Calculations with r2SCAN in the unnamed code, made for one candidate at a time, are used to identify which of 8 crystals of four elements has an effective hole mass of 1.063 mₑ, within 0.080 mₑ. The calculations start from structures previously relaxed with PBE.

The following table lists the minimum direct gap of each candidate, known from earlier calculations.

```
candidate	structure	minimum direct gap (eV)
Al5Sb2As2P	Cm	1.4
MgZn4CdO6	Cm	1.2
Zr2HfSiO8	Cmmm	3.0
Sc2Al3BN6	Cm	3.3
Zn2Ga2CdO6	R3m	0.7
Cd2HgTe2Se	Imm2	0.4
Sc2Zn2CdO6	R3m	1.6
MgZn4CdO6	P3m1	0.8
```

For crystals of four elements, earlier results indicate that the effective hole mass is mostly larger where the minimum direct gap is larger. This trend guides the choice.

1. The search starts with Cd2HgTe2Se, whose effective hole mass is found to be 0.104 mₑ.
2. A larger minimum direct gap is needed after this low result, and Sc2Zn2CdO6, at 1.6 eV, is calculated next, giving 1.026 mₑ.

Since its value falls within the tolerance, this crystal is the one sought.